The target is an elastic constant C44 of 59.97 GPa, within 7.00 GPa. The candidates are 16 crystals that contain carbon. One candidate at a time is calculated with r2SCAN in the unnamed plane-wave code.

The following table shows the formation energy for each candidate. The values come from earlier calculations.

```
candidate  structure  formation energy (eV/atom)
TaSiC2           R3m                       −0.02
Nb2Si2C3      I4/mmm                        0.41
TiVCN           P3m1                       −1.08
HfTa2C3       I4/mmm                       −0.89
TaW2C3         P-6m2                       −0.26
HfTi2C2N        I4mm                       −1.34
Nb4GeC3        P-43m                        0.03
NbAlWC         P-6m2                       −0.33
Zr2NbCN2        P3m1                       −1.49
TaWC            P3m1                       −0.40
GeSn2C         P-4m2                        0.62
HfTiAsC       P4/mmm                       −0.49
TaMo2C2N       P-3m1                       −0.28
W2MoC3         P-6m2                       −0.23
Hf2TiC3        P-3m1                       −1.07
TiNbC2        P4/mmm                       −0.90
```

Among crystals that contain carbon, a higher formation energy mostly goes with a lower elastic constant C44. This rule comes from earlier results. It is used to pick the next candidate.

The calculation for TiNbC2 comes first. Its elastic constant C44 is 200.40 GPa. The value is too high. The search moves to a higher formation energy. For Nb4GeC3, with 0.03 eV/atom, the result is 4.26 GPa. The last two results, joined by a straight line, suggest a formation energy of about −0.23 eV/atom. Among those left, W2MoC3 (−0.23 eV/atom) is closest, and it gives 297.46 GPa. If the last two results are joined by a straight line, the target corresponds to a formation energy of roughly −0.02 eV/atom. Among those not yet calculated, TaSiC2 (−0.02 eV/atom) is nearest, and the result is 62.43 GPa. This crystal meets the target of 59.97 GPa. The search ends here.